Goal: a longitudinal speed of sound of 5.27 km/s, with a tolerance of 0.06 km/s. Candidates: 9 crystals of space group Pm. Method: MACE-MPA-0 in MACE 0.3.16, one crystal per run.

Earlier calculations give the volume per atom of each candidate:

```json
[
  {"candidate": "Ni2PdPtGe4", "volume per atom (Å³)": 15.26},
  {"candidate": "NiPdIr2Si4", "volume per atom (Å³)": 14.03},
  {"candidate": "AlGa3P2N2", "volume per atom (Å³)": 15.50},
  {"candidate": "CoPt3Si3Ge", "volume per atom (Å³)": 14.72},
  {"candidate": "PtIrSiGe", "volume per atom (Å³)": 15.55},
  {"candidate": "AlCu3Ag3Sn", "volume per atom (Å³)": 16.02},
  {"candidate": "Co2Ni2Si3Ge", "volume per atom (Å³)": 12.23},
  {"candidate": "NiPdIr2Si3Ge", "volume per atom (Å³)": 14.39},
  {"candidate": "AlBSbAs", "volume per atom (Å³)": 20.93}
]
```

The choice rests on earlier results for crystals of space group Pm. There, the longitudinal speed of sound is mostly lower where the volume per atom is larger.

1. To begin, AlCu3Ag3Sn was calculated. It gives 3.73 km/s.
2. Below target, so Co2Ni2Si3Ge is chosen for its smaller volume per atom of 12.23 Å³. It yields 6.51 km/s.
3. Linear estimate from the last two results: a volume per atom near 13.92 Å³. Of the remaining candidates, NiPdIr2Si4, at 14.03 Å³, comes nearest. Result: 5.30 km/s.

This is the crystal that was looked for.